Among 11 crystals that contain aluminium, one with a maximum zone-centre phonon frequency without LO shift of 361.37 cm⁻¹ is sought. The tolerance is 10.00 cm⁻¹. Candidates are calculated one after another with MACE-MPA-0+D3(BJ) in MACE.

The following table gives the bulk modulus of each candidate. The values come from earlier calculations.

```json
[
  {"candidate": "Y2AlIn2N5 (R-3m)", "bulk modulus (GPa)": 172.20},
  {"candidate": "Al8Te2Se3S3 (P3m1)", "bulk modulus (GPa)": 25.98},
  {"candidate": "Al3In2As4P (Imm2)", "bulk modulus (GPa)": 76.86},
  {"candidate": "Al2SeS2 (Imm2)", "bulk modulus (GPa)": 46.74},
  {"candidate": "Al2SeS (P-6m2)", "bulk modulus (GPa)": 37.31},
  {"candidate": "LaScAl2O6 (P4/mmm)", "bulk modulus (GPa)": 206.74},
  {"candidate": "Sc3AlGaN5 (I4mm)", "bulk modulus (GPa)": 211.48},
  {"candidate": "AlGa2In2Sb5 (R3m)", "bulk modulus (GPa)": 50.10},
  {"candidate": "Sc4AlN5 (R-3m)", "bulk modulus (GPa)": 224.20},
  {"candidate": "ScAlO3 (R3c)", "bulk modulus (GPa)": 183.14},
  {"candidate": "AlIn7N8 (Cm)", "bulk modulus (GPa)": 130.13}
]
```

Within crystals that contain aluminium, the maximum zone-centre phonon frequency without LO shift is mostly higher where the bulk modulus is higher. This rule from earlier results directs the search.

1. Sc4AlN5 is calculated first. It gives 687.70 cm⁻¹.
2. The value is above the target. The next candidate should have a lower bulk modulus. Al3In2As4P has 76.86 GPa, and it gives 400.57 cm⁻¹.
3. A linear estimate from the last two results gives a bulk modulus of about 56.74 GPa. The closest remaining candidate is AlGa2In2Sb5, with 50.10 GPa. Its result is 292.49 cm⁻¹.

The search ends without a match. The results so far place the wanted bulk modulus between 50.10 GPa and 76.86 GPa. None of the untried candidates has a bulk modulus in that range. The closest result is that of Al3In2As4P, at 400.57 cm⁻¹. The search used three runs in total.